Here the search runs over 9 crystals of space group P6_3mc: the aim is a band gap of 4.98 eV, within 0.20 eV, and each candidate is calculated on its own with G0W0@PBEsol in VASP. Before any of these values were calculated, the structures were relaxed using PBEsol.

For every candidate, the mean atomic mass is known in advance:

```
candidate  mean atomic mass (u)
BaPtO3                    76.08
TiGeO4                    30.75
BaNiO3                    48.80
GeC                       42.32
ZrSiC2                    35.83
AlGa2N3                   34.74
HfSiC2                    57.65
Al2GaN3                   27.62
TiSiO4                    23.32
```

Among crystals of space group P6_3mc, a higher mean atomic mass has usually gone together with a smaller band gap. That pattern steers the search.

The first candidate is AlGa2N3, with a band gap of 3.86 eV.

The result falls short, pointing to a crystal with a lower mean atomic mass. We take Al2GaN3, at 27.62 u, and obtain 4.67 eV.

A straight line through the last two points suggests a mean atomic mass near 24.90 u. Of those left, TiSiO4 (23.32 u) comes closest, and yields 7.16 eV.

So the search stops short. Taken together with the rule that has guided it, the results so far place the wanted mean atomic mass between 23.32 u and 27.62 u, and not one of the candidates left to try lies there. Of everything calculated, Al2GaN3 came nearest, with 4.67 eV.